Our aim is to tune the strain along [001] under uniaxial stress until the density of CaRuO3 (Pnma) equals 5.51 g/cm³ within 0.01 g/cm³, with every step computed using r2SCAN in VASP. A run is possible at each of -4.5, -3, -1.5 and 0 %, and these are the only settings we can use.

A first calculation at -1.5 % returns 5.54 g/cm³. The result up to this point is too high. It is known that stretching a crystal usually lowers its density, so the setting has to be shifted accordingly, and with 0 % the calculation gives 5.51 g/cm³. The result is close enough to the target value of 5.51 g/cm³ to fall within the tolerance, and the search is complete after two runs.